Among 10 point defects in crystals that contain tellurium, we looked for a crystal whose change in volume per atom came to -1.158 %, to within 0.200 %, running PBEsol in the unnamed code for one candidate at a time.

Earlier calculations had already given us the distance to the site's neighbours of all the candidates. They are listed here.

\begin{tabular}{lrrr}
\hline
candidate & crystal structure & defect & mean distance to neighbours (Å) \\
\hline
Sn2TeS3 & Ima2 & 25\% Bi & 2.874 \\
AlAgTe2 & I-42d & Cl-doped, cell of 32 atoms & 2.912 \\
HgTe & zinc blende & Rh-doped, cell of 32 atoms & 2.536 \\
ScTe & NiAs type & 5.56\% S, +1\% biaxial strain in the (0001) plane & 2.659 \\
MgCd2Hg2Te5 & I-4m2 & Sb-doped, cell of 30 atoms & 2.726 \\
ZnCu2SiTe4 & I-42m & Hg-doped, cell of 32 atoms & 2.794 \\
PdPt3TeS3 & Pm & 16.7\% Fe & 2.452 \\
MgCdHgTe3 & P3m1 & Sb-doped, cell of 48 atoms & 2.756 \\
ZnHgTeSe & R3m & In-doped, cell of 28 atoms & 2.768 \\
Sn2Pb4Te5Se & P3m1 & Ge-doped, cell of 36 atoms & 3.049 \\
\hline
\end{tabular}

Earlier results for point defects in crystals that contain tellurium showed that those with a larger distance to the site's neighbours mostly had a larger change in volume per atom. We used that to guide the choice.

Our first calculation was for Sb-doped MgCd2Hg2Te5 and gave a change in volume per atom of -0.307 %. Since the result was above the target, we moved to a smaller distance to the site's neighbours and took ScTe with 5.56% S (2.659 Å), which gave -1.115 %. So ScTe with 5.56% S met the target, at -1.115 %.